Screening films that contain tellurium by electron affinity

The goal here is to find, among 9 films that contain tellurium, a crystal with an electron affinity of 3.230 eV, within 0.050 eV. Each candidate is calculated separately with AM05 in SIESTA 5.4.2.

The table below collects the band gap of the candidates, taken from earlier calculations.

| candidate | crystal structure | film | band gap (eV) |
|---|---|---|---|
| KInTe2(101) | I4/mcm | 8.5 Å | 1.337 |
| MgTe(10-10) | NiAs type | 7.3 Å | 1.567 |
| Cd3Hg3Te2Se4(11-20) | – | 7 Å, Se at the surface | 0.975 |
| PtTe2(10-10) | CdI2 type | 3.5 Å | 0.496 |
| Cd3TeSeS(010) | Cm | 8.7 Å | 1.676 |
| Cd3Hg3Te2S4(11-20) | – | 7 Å, S at the surface | 0.753 |
| CdHgTeSe(11-20) | R3m | 4.5 Å | 1.804 |
| ZnTe(11-20) | wurtzite | 12.8 Å | 2.003 |
| SrMgTeSe(11-20) | R3m | 8.7 Å | 1.934 |

The choice of candidate is guided by earlier results for films that contain tellurium, in which a larger band gap mostly came with a smaller electron affinity.

The first candidate is PtTe2(10-10), with an electron affinity of 4.230 eV. That is too high. Moving to a larger band gap, we take KInTe2(101), whose band gap is 1.337 eV. Its result is 3.218 eV. The search ends here, as this crystal matches what we were looking for.